Searching among films that contain silicon for a target density of states near the Fermi level

The question is which of 11 films that contain silicon reaches a density of states near the Fermi level of 0.355 states/eV per atom, to within 0.030 states/eV per atom. Each candidate is calculated in turn using LDA in CP2K. The table below lists the mean nearest-neighbour distance of every candidate, taken from earlier calculations.

```
candidate       crystal structure    film  mean nearest-neighbour distance (Å)
Si2Ge2SnC(010)               Imm2   5.8 Å                                2.203
Si2Sn(110)               I4_1/amd   7.0 Å                                2.460
CoSi2(110)               fluorite   7.5 Å                                2.273
TiSiGe(001)                  C2/c  10.9 Å                                2.521
Si3Ge2C(11-20)               P3m1   7.2 Å                                2.112
Si4C(100)                   I-4m2   7.0 Å                                2.034
Ni2SiGe(010)               P2_1/m   6.7 Å                                2.244
Ti2SiGe(100)                 C2/m   4.3 Å                                2.589
ZrCo2Si2(100)              I4/mmm   7.4 Å                                2.303
SiC(10-10)              NiAs type   4.9 Å                                1.943
TiCoSi(100)                  Pnma  12.1 Å                                2.306
```

Among films that contain silicon, a larger mean nearest-neighbour distance has mostly come with a higher density of states near the Fermi level in earlier results. The search used this to decide which candidate to try. Starting with Si3Ge2C(11-20), the calculated density of states near the Fermi level is 0.203 states/eV per atom. The result is below the target, so we choose a crystal with a larger mean nearest-neighbour distance, namely Si2Ge2SnC(010) (2.203 Å). It gives 0.336 states/eV per atom. The result matches the target of 0.355 states/eV per atom within the tolerance, so this crystal is the one sought.